# Search over pressure for a chosen density of ZrSiO4 (R-3m)

Target for ZrSiO4 (R-3m): a density of 2.31 g/cm³, within 0.01 g/cm³. I vary the pressure and calculate each setting with PBE in VASP 6.6.1. Runs are possible at 0, 2, 4 and 6 GPa only, so I have to work with those points.

At 2 GPa the first run gives 2.26 g/cm³.

Pressure raises the density. With the current value too low, that points me to 4 GPa, and the run there gives 2.31 g/cm³. The result matches the target of 2.31 g/cm³ closely enough, so I end the search.